Goal: find which of 14 crystals with the rutile structure has a volume per atom of 34.254 Å³, within 1.000 Å³. Candidates are calculated one at a time with MACE-MPA-0 in MACE.

Known mean atomic masses of the candidates:

| candidate | mean atomic mass (u) |
|---|---|
| PtO2 | 75.7 |
| RuO2 | 44.4 |
| HfO2 | 70.2 |
| OsS2 | 84.8 |
| MgC2 | 16.1 |
| SnSe2 | 92.2 |
| MnF2 | 31.0 |
| PbCl2 | 92.7 |
| V2N | 38.6 |
| SnF2 | 52.2 |
| Zr2N | 65.5 |
| CaI2 | 98.0 |
| ZrO2 | 41.1 |
| OsO2 | 74.1 |

The choice is guided by earlier results for crystals with the rutile structure: there, a higher mean atomic mass mostly means a larger volume per atom.

Starting with ZrO2, we obtain a volume per atom of 13.331 Å³.

Since the value is too low, we pick PbCl2, whose mean atomic mass is higher at 92.7 u. The result is 34.716 Å³.

The target of 34.254 Å³ is met, and the search ends with this crystal.